The target is an ionisation energy of 6.43 eV ± 0.03 eV for LiAlS2 (R3m). The thickness of a film with (11-20) faces is varied, and each setting is evaluated with PBE+D4 in VASP. The crystal structures used here had previously been relaxed with PBE. The runs are restricted to the settings 3.8, 5.7, 7.6 and 9.5 Å.

The search was started at 7.6 Å, where a value of 6.10 eV was obtained. Being below the target, this value calls for a second run to show which way to go. At 9.5 Å, 5.94 eV was obtained. This moved away from the target. The direction was therefore reversed, and 5.7 Å gave 6.11 eV. The change was in the right direction but insufficient, and 3.8 Å was therefore tried next, yielding 6.44 eV. This is within the tolerance of the target, and the search was ended after four runs.